Search over strain along [100] under uniaxial stress for a target volume per atom of Ti3Al5 (Pmmm)

Calculations with EAM in LAMMPS were used to find the strain along [100] under uniaxial stress giving Ti3Al5 (Pmmm) a volume per atom of 16.693 Å³, within 0.008 Å³. No runs were possible between or beyond the listed settings, which were -1, 0, +1 and +2 %.

At -1 %, the first run gave 16.597 Å³. The result up to this point was too low, and stretching a crystal usually gives it more volume. The search therefore went on with 0 %, which gave 16.641 Å³. A straight line through the last two runs reached the target at about +1.2 %. The nearest setting available, +1 %, gave 16.693 Å³. This was within the tolerance, and the search ended after three runs.

Each run described above appears below, in the order in which it was made.

```
strain (%)  volume per atom (Å³)
-1                        16.597
0                         16.641
1                         16.693
```